We want a maximum zone-centre phonon frequency without LO shift of 477.92 cm⁻¹ for CrSi2 (P6_222), within 0.80 cm⁻¹. The setting to change is the pressure. All runs are PET-OMAD-S calculations in UPET 0.3.1. Only a fixed set of settings can be used. These are 0, 1.5, 3 and 4.5 GPa.

Our first calculation is at 4.5 GPa. It yields 482.97 cm⁻¹.

The first run already sat at an end of the range and came out too high. So the search can only move in one direction. We try 1.5 GPa next. It gives 472.43 cm⁻¹.

Fit a straight line to the last two points. It predicts the target at about 3.1 GPa. So we try 3 GPa, which gives 477.74 cm⁻¹.

That is within the tolerance, so the search stops here.